# Setting pressure to reach a chosen volume per atom in TiC (rock salt)

At which pressure does the volume per atom of TiC (rock salt) reach 9.79 Å³, within 0.02 Å³? This is determined here through PBEsol calculations in VASP. Results can be obtained at 0, 3, 6 and 12 GPa. Intermediate or additional settings are not available.

Starting at 6 GPa, the value obtained is 9.69 Å³. At this stage the result is too low. It is known that pressure lowers the volume per atom. The search therefore moves to 0 GPa, where the value is 9.90 Å³. From the last two runs, a linear estimate puts the target at approximately 3.1 GPa. The nearest setting that can be used is 3 GPa, which gives 9.79 Å³. This meets the target within the tolerance. The search concludes after three runs.